The question is at which strain along [001] under uniaxial stress the band gap of Mg3BN3 (P4/mmm) reaches 1.48 eV, within 0.01 eV. I answered it with HSE12s calculations in VASP. The atomic positions and cells were relaxed with HSE06 first, and the calculations here were run on those structures. Only 0, +0.5, +1 and +1.5 % are available as settings for the runs, so intermediate values can't be checked directly.

At 0 %, the first calculation comes out at 1.38 eV.

Since the first run used an extreme setting and its value was too low, the search can only move one way from there. The next run, with +1 %, gave 1.48 eV.

Good enough, as it's inside the tolerance, and the search ends there.